We searched for the biaxial strain in the (001) plane that brought the band gap of Mg4SiSnO8 (F-43m) to 3.153 eV, within 0.006 eV, using PBEsol calculations in VASP. Calculations were possible only at -2.4, -1.6, -0.8 and 0 %, so the search was restricted to these settings.

At 0 %, the first calculation gave 3.112 eV.

The first result, obtained at the end of the available range, was too low. Only one direction was left to search, and −0.8 % was tried next. It gave 3.155 eV. This was within the tolerance, and the search ended there.